## Searching crystals of space group R-3m that contain selenium for a given elastic constant C12

To find which of 11 crystals of space group R-3m that contain selenium reaches an elastic constant C12 of 30.16 GPa (within 0.80 GPa), I ran PET-OMAD-S in UPET on one candidate after another. Here is the formation energy for each candidate, taken from earlier calculations:

```
candidate   formation energy (eV/atom)
NaInSe2                         -0.800
CdSn3Se4                        -0.450
Ge3SnSe2S6                      -0.286
ZrSn3Se8                        -0.554
LiYSe2                          -1.728
CdPbSe2                         -0.505
CdSnSe2                         -0.459
Bi4Se3                          -0.274
SnPbSe2                         -0.485
SrPb3Se2S2                      -0.913
CsYSe2                          -1.764
```

Among crystals of space group R-3m that contain selenium, a higher formation energy has mostly gone with a higher elastic constant C12 in earlier results. I relied on that when picking candidates.

1. The first candidate is CdSn3Se4, and its elastic constant C12 comes out as 40.33 GPa.
2. This is too high, so a crystal with a lower formation energy is next: NaInSe2, with -0.800 eV/atom. It gives 30.30 GPa.

So this is the crystal I was looking for.